The task is to find, among 10 crystals that contain tellurium, one with a maximum zone-centre phonon frequency without LO shift of 184.55 cm⁻¹ to within 9.00 cm⁻¹. I run PET-OMat-S+D3(BJ) in UPET 0.3.1 for one candidate after another. The mean atomic mass of all candidates is known beforehand. It is given in the following table.

```
candidate   structure  mean atomic mass (u)
MgZnCd2Te4       P3m1                103.11
Sb2Te3           R-3m                125.26
Ga2TeSe         P-6m2                 86.50
Mo4Te3Se5        P3m1                 96.79
Hg4Te3Se        P-43m                158.02
Zn2TeSe         I-42d                 84.33
GaInTe2         P-6m2                109.94
LiInTe2           R3m                 94.24
Al6TeO12          R-3                 25.34
MoTeSe         P6_3mc                100.84
```

Earlier results for crystals that contain tellurium show that those with a higher mean atomic mass mostly have a smaller value of maximum zone-centre phonon frequency without LO shift. I use this to choose the next candidate. The first candidate is MoTeSe, with a maximum zone-centre phonon frequency without LO shift of 325.36 cm⁻¹. That is too high, so I take a crystal with a higher mean atomic mass next: Sb2Te3, whose mean atomic mass is 125.26 u. It gives 161.21 cm⁻¹. A linear estimate from the last two results gives a mean atomic mass of roughly 121.79 u. The closest remaining candidate is GaInTe2 (109.94 u), which yields 268.81 cm⁻¹. No untried candidate has a mean atomic mass in the window from 109.94 u to 125.26 u, which is where the results and the search rule point. I therefore end the search after three runs. The nearest value came from Sb2Te3: 161.21 cm⁻¹.